Finding a crystal with a target electron affinity among sheets that contain sulfur

Which of 10 sheets that contain sulfur has an electron affinity of 4.01 eV, within 0.06 eV? We calculate the electron affinity of one candidate at a time with r2SCAN+D3(BJ) in GPAW.

Each candidate's mean nearest-neighbour distance comes from earlier calculations and appears in the table below.

```
candidate                form  mean nearest-neighbour distance (Å)
GeS2             single layer                               2.2356
ZrS2                 2 layers                               2.5627
ZrSn2S6          single layer                               2.5599
InS                  2 layers                               2.5186
As2S3                2 layers                               2.2657
Sn2Se3S          single layer                               2.6421
PtSnS4           single layer                               2.4227
Hf2Se3S          single layer                               2.6049
GaS        parallel, S over S                               2.3359
SiS2                 2 layers                               2.1505
```

For sheets that contain sulfur, earlier results link the two properties: where the mean nearest-neighbour distance is larger, the electron affinity is mostly larger too. That pattern steers the search.

The first candidate is PtSnS4, and its electron affinity comes out at 4.96 eV. That is too high, so we pick a crystal with a smaller mean nearest-neighbour distance: SiS2, with 2.1505 Å. It gives 3.86 eV. On a straight line, the target sits at a mean nearest-neighbour distance around 2.1876 Å. We pick GeS2, whose mean nearest-neighbour distance of 2.2356 Å comes closest, and obtain 4.02 eV. The result meets the target of 4.01 eV, so this crystal is the answer.